Among 11 crystals of space group I4/mmm, a crystal is sought whose volume per atom is 12.029 Å³ ± 0.200 Å³. Candidates are calculated one by one with r2SCAN in the unnamed code. Values of mean atomic mass, already known for all candidates, are as follows.

| candidate | mean atomic mass (u) |
|---|---|
| Y7ScIn4N12 | 53.9 |
| YAu2 | 160.9 |
| In2Pb3O5F2 | 80.8 |
| Nb4VN5 | 49.3 |
| MgPb2H6 | 49.4 |
| V3Cu2 | 56.0 |
| Ta8Co | 167.4 |
| VPt3 | 159.0 |
| Sc3In2N5 | 43.5 |
| Tl2Cd2CuO6 | 72.1 |
| Au | 197.0 |

The choice is guided by earlier results for crystals of space group I4/mmm, in which a higher mean atomic mass was mostly accompanied by a larger volume per atom. Calculation begins with Ta8Co, which gives 17.119 Å³. The value is above the target, which calls for a lower mean atomic mass. Tl2Cd2CuO6, at 72.1 u, gives 13.417 Å³. Too high. Next: Sc3In2N5, with a lower mean atomic mass (43.5 u). Result: 11.912 Å³. With this result the crystal matches the target of 12.029 Å³ within the tolerance, and the search stops.